A search among crystals of two elements for a crystal with a given c-axis phonon-limited resistivity at 300 K

The c-axis phonon-limited resistivity at 300 K of 12 crystals of two elements is to be calculated with r2SCAN in the unnamed plane-wave code, one candidate at a time, until one meets 16 μΩ cm within 1 μΩ cm.

The candidates and their Drude plasma energies, known from earlier calculations, are listed below.

```
candidate  structure  Drude plasma energy (eV)
Sc2O        I4_1/amd                       2.6
Ta3Pd2        I4/mmm                       5.1
MoN          WC type                       7.8
AlCu5          P-62m                       8.0
In2Pd         P4/mmm                       7.0
ZrAg          P4/nmm                       4.5
IrRu         WC type                       8.2
V2Sn          I4/mmm                       3.9
AlCu         WC type                       6.1
NiTe       NiAs type                       5.8
ReB2        P6_3/mmc                       6.2
CuPt            R-3m                       7.2
```

The choice of candidates was guided by earlier results for crystals of two elements, in which a higher Drude plasma energy mostly came with a lower c-axis phonon-limited resistivity at 300 K.

1. We begin with V2Sn, which gives 30 μΩ cm.
2. This is too high, so a crystal with a higher Drude plasma energy comes next: AlCu, whose Drude plasma energy is 6.1 eV. It gives 6 μΩ cm.
3. A linear estimate from the last two results places the target near a Drude plasma energy of 5.2 eV, so we take Ta3Pd2, the closest remaining candidate at 5.1 eV, which yields 42 μΩ cm.
4. From the last two results, a linear estimate suggests a Drude plasma energy of about 5.8 eV. Among the remaining crystals, NiTe (5.8 eV) lies nearest and gives 16 μΩ cm.

The search thus ends with this crystal as the one that was sought.